Target entropy at 298 K for TiC (rock salt): search over share of Ti replaced by Hf

At which share of Ti replaced by Hf does the entropy at 298 K of TiC (rock salt) come to 17.12 J/(K·mol of atoms), within 0.40 J/(K·mol of atoms)? Calculations with PET-OMAD-S in UPET are used to answer this. Calculations are available only at the following settings: 0, 25, 50, 75 and 100 %.

Starting at 0 %, the calculation returns 12.97 J/(K·mol of atoms).

The first run used the extreme setting at one end of the available range, and its value was already too low. Only settings on one side of it could therefore raise the value, and the next run used 25 %, which gave 15.44 J/(K·mol of atoms).

The linear estimate from the last two runs is about 42 %. The run is made at 50 %, the nearest available setting, and gives 17.39 J/(K·mol of atoms).

This meets the target within the tolerance. In total, three runs were needed.